## Screening films with (11-20) faces by surface energy

The question is which of 15 films with (11-20) faces has a surface energy of 1.54 J/m², within 0.10 J/m². The surface energy is calculated with PET-MAD-S 1.6 in UPET 0.3.1, one candidate at a time.

Values of the mean nearest-neighbour distance from earlier calculations are available for all candidates and are shown below.

| candidate | crystal structure | film | mean nearest-neighbour distance (Å) |
|---|---|---|---|
| MgCdTe2(11-20) | P3m1 | 11.4 Å | 2.768 |
| Ge3C(11-20) | P3m1 | 7.2 Å | 2.121 |
| HfTaN2(11-20) | P-6m2 | 9.0 Å | 2.141 |
| GaAlSb2(11-20) | R3m | 6.5 Å | 2.645 |
| BeGeAs2(11-20) | R3m | 9.7 Å | 2.279 |
| B3SbAsP(11-20) | P3m1 | 5.1 Å | 1.991 |
| CoAgO2(11-20) | P6_3/mmc | 4.3 Å | 1.898 |
| GaAlP2(11-20) | P3m1 | 7.8 Å | 2.321 |
| Al2SbP(11-20) | R3m | 4.1 Å | 2.384 |
| MoP(11-20) | WC type | 8.0 Å | 2.404 |
| LaZnAgAs2(11-20) | P3m1 | 6.4 Å | 2.602 |
| WMoN(11-20) | R3m | 5.7 Å | 2.014 |
| Zr3NbC4(11-20) | R-3m | 6.6 Å | 2.149 |
| Al2CS(11-20) | R-3m | 4.8 Å | 2.044 |
| LiSiGe(11-20) | R3m | 5.8 Å | 2.489 |

Within films with (11-20) faces, previous results suggest that a larger mean nearest-neighbour distance usually comes with a lower surface energy, so the mean nearest-neighbour distance serves as a guide.

Starting with MoP(11-20), the calculation gives 2.56 J/m². That is too high, so a crystal with a larger mean nearest-neighbour distance is chosen next: LaZnAgAs2(11-20), whose mean nearest-neighbour distance is 2.602 Å. It gives 0.81 J/m². A linear estimate through the previous two points places the target at a mean nearest-neighbour distance near 2.519 Å. Of the untried candidates, LiSiGe(11-20) with 2.489 Å lies closest and comes out at 0.93 J/m². The search ends here without a match. Taken together, the results so far and the rule that guided the search place the mean nearest-neighbour distance of the wanted crystal between 2.404 Å and 2.489 Å, yet none of the untried candidates falls in that range. The closest value found was that of LiSiGe(11-20), at 0.93 J/m².